# Dependence of the minimum direct gap of Ba2InSbSe5 (Cmc2_1) on the biaxial strain in the (001) plane

Calculations with HSE06@PBE, performed in GPAW 26.7.0, are used to find the biaxial strain in the (001) plane at which Ba2InSbSe5 (Cmc2_1) has a minimum direct gap of 1.96 eV, allowing a deviation of 0.02 eV. Structural relaxation was done separately, with LDA, before the properties were calculated. Calculations are available only at the settings -3, -1.5, 0, +1.5 and +3 %.

A first calculation at 0 % gives a value of 1.99 eV. The first result exceeds the target. To learn which way the value changes, a second run is made at +3 %, and it yields 1.82 eV. The target is bracketed by the runs at 0 % and +3 %. A calculation at +1.5 %, in between, gives 1.91 eV. Although the target of 1.96 eV lies between the results for 0 % and +1.5 %, which are adjacent settings, neither result is within the tolerance. Of the two, 0 % comes closest, giving 1.99 eV. Interpolating linearly between them, the target would be reached at about +0.6 %.